Search among crystals of space group P3m1 for a target effective hole mass

The question was which of 13 crystals of space group P3m1 has an effective hole mass of 0.80 mₑ, within 0.02 mₑ. We calculated the effective hole mass for one candidate at a time with PBEsol in VASP.

Each candidate's band gap had been calculated earlier. These values are given below.

| candidate | band gap (eV) |
|---|---|
| Al8As7P | 1.605 |
| Zn4SeS3 | 1.556 |
| Sc4AlGaAs6 | 0.833 |
| Sc4AlGa3N8 | 2.328 |
| Li3Ag3I5Br | 1.378 |
| MgZn2Cd3Te6 | 0.827 |
| CuSbS2 | 0.330 |
| AlGa3In4P8 | 0.838 |
| Be2Cd2TeSe3 | 1.108 |
| YAl3N4 | 2.292 |
| ZnPb3Se2S2 | 0.793 |
| Mg3Zn5SeS7 | 1.681 |
| AlGa7P8 | 1.321 |

Earlier results for crystals of space group P3m1 showed that those with a larger band gap mostly have a larger effective hole mass. This guided the choice of candidates.

For Be2Cd2TeSe3, the first candidate, the result was 0.31 mₑ. This was too low, so a crystal with a larger band gap came next: Li3Ag3I5Br, whose band gap is 1.378 eV. It gave 0.69 mₑ. A linear estimate gave about 1.456 eV for the band gap. The closest candidate left was Zn4SeS3, with 1.556 eV, and it came out at 0.37 mₑ. Zn4SeS3 did not follow the rule of thumb: its result lay further from the target. The band gap was not all that mattered, so we kept going. Since the result was too low, we chose Mg3Zn5SeS7, with a larger band gap (1.681 eV). Its result was 0.44 mₑ. From a linear estimate through the last two results, the target lay near a band gap of 2.324 eV. Of the candidates left, Sc4AlGa3N8 came closest with 2.328 eV. It gave 3.48 mₑ. Too high. The next candidate, YAl3N4, had a smaller band gap of 2.292 eV and came out at 0.79 mₑ. The result was within the tolerance, and the search ended with this crystal.